For Ge5Sn3 (Pm), I searched for the biaxial strain in the (001) plane that sets its mean nearest-neighbour distance to 2.5673 Å, within 0.0008 Å, using r2SCAN in VASP. The settings available to me were limited to -0.5, 0, +0.5 and +1 %.

The first calculation, at 0 %, comes out at 2.5619 Å. So far the value was too low. It is well established that stretching a crystal usually moves its atoms apart, so the next setting to try was +0.5 %, and it gave 2.5673 Å. That result lies within the tolerance, so two runs were all it took.